This page records a search among 11 crystals of space group Pmm2 that contain phosphorus for a density of 4.271 g/cm³, with a tolerance of 0.100 g/cm³. Each candidate is calculated in turn with PET-OMAD-S in UPET.

For every candidate, the mean atomic mass is known in advance and is listed below.

| candidate | mean atomic mass (u) |
|---|---|
| Ga3InSbP3 | 67.33 |
| Al4SbAs2P | 51.31 |
| SrCaPI | 71.39 |
| B4SbAsP2 | 37.73 |
| B4SbAs2P | 43.23 |
| In4SbAs2P | 95.23 |
| Cd3SbP | 97.99 |
| Ga3BSbP3 | 54.33 |
| Ga4SbAs2P | 72.68 |
| Al4As3P | 45.46 |
| Pb3SbP | 154.87 |

Previous results for crystals of space group Pmm2 that contain phosphorus point to a trend: a higher mean atomic mass mostly comes with a higher density. The search follows this trend. A first calculation, for SrCaPI, yields a density of 2.872 g/cm³. The value falls short of the target, which points to a higher mean atomic mass. The next candidate is Cd3SbP, with 97.99 u, giving 6.222 g/cm³. From a straight line through the last two results, the mean atomic mass we want is about 82.50 u. The nearest remaining candidate is Ga4SbAs2P (72.68 u), giving 5.182 g/cm³. We have stopped the search here. The closest value we found was 5.182 g/cm³, for Ga4SbAs2P, whereas the results to date and the guiding rule put the mean atomic mass of the wanted crystal between 71.39 u and 72.68 u. None of the candidates not yet tried lies within that window.